This section determines the pressure at which Y (hcp) attains a Drude plasma energy of 4.61 eV, within 0.02 eV, using PBEsol calculations carried out in the unnamed code. Calculations are available at 0, 1.5, 3 and 4.5 GPa and at no other settings.

The search opens with a run at 0 GPa, which gives 4.15 eV. The first run was placed at one end of the range of settings, and its result came out too low. Only settings on one side are left to try, so the search moves to 1.5 GPa, which gives 4.31 eV. Fitting a straight line to the last two runs gives an estimate of about 4.3 GPa for the target. With 4.5 GPa as the nearest available setting, the result is 4.62 eV. This lies within the tolerance of the target, and the search ends after three runs.